The target is a longitudinal speed of sound of 5.41 km/s, with a tolerance of 0.10 km/s, and the candidates are 11 crystals of space group Imm2. Their longitudinal speed of sound is calculated individually with PET-OMat-S in UPET. For each candidate, the table below gives the volume per atom obtained in previous calculations.

```
candidate   volume per atom (Å³)
VWN2                       9.506
GaInBP3                   19.013
GaIn4SbAs4                29.678
TiVP2                     14.390
GaInBN3                   10.736
GaInBAs3                  21.878
TaNbAl2O8                 10.654
NiPtMo                    13.914
Ga2InSb3                  32.059
Co3Re                     11.678
Al2InAs2N                 20.249
```

Among crystals of space group Imm2, a larger volume per atom has mostly gone with a lower longitudinal speed of sound in earlier results, and the choice is made accordingly. The first candidate is Ga2InSb3, whose longitudinal speed of sound comes out as 3.69 km/s. Since the value is too low, the search moves to a smaller volume per atom and takes GaInBAs3 (21.878 Å³), which yields 4.78 km/s. By a linear estimate, the target corresponds to a volume per atom of about 15.994 Å³. The candidate nearest to this, TiVP2 at 14.390 Å³, yields 7.38 km/s. Joining the two most recent results by a straight line indicates a volume per atom of about 20.064 Å³. Among those left, Al2InAs2N (20.249 Å³) lies nearest and gives 5.37 km/s. This is the crystal that was looked for, and the search stops here.